To find which of 8 crystals of space group Imma that contain oxygen reached a shear modulus of 93 GPa, within 2 GPa, candidates were calculated singly with PBE in VASP 6.6.1.

The formation energy of the candidates had been calculated before, and the values appear in the table below.

```json
[
  {"candidate": "MgZnSiO4", "formation energy (eV/atom)": -2.3448},
  {"candidate": "MgZnGeO4", "formation energy (eV/atom)": -1.9217},
  {"candidate": "MgGa2O4", "formation energy (eV/atom)": -2.1416},
  {"candidate": "MgZnSnO4", "formation energy (eV/atom)": -1.8469},
  {"candidate": "Mg2SnO4", "formation energy (eV/atom)": -2.2874},
  {"candidate": "Cd2SnO4", "formation energy (eV/atom)": -1.3209},
  {"candidate": "CsAlSO", "formation energy (eV/atom)": -1.8720},
  {"candidate": "TiSnO3", "formation energy (eV/atom)": -2.2208}
]
```

For crystals of space group Imma that contain oxygen, earlier results suggested that a higher formation energy usually meant a lower shear modulus, so the search followed that lead.

The search began with MgGa2O4, which gave 89 GPa. Too low, and the search moved to a lower formation energy, choosing TiSnO3 (−2.2208 eV/atom), which gave 73 GPa. TiSnO3 went against the rule of thumb and moved the result away from the target. Other factors besides the formation energy were at work, and the search continued. Since the value was below the target, MgZnSiO4 was tried next, with a lower formation energy of −2.3448 eV/atom. The result was 92 GPa. This crystal met the target, and the search ended there.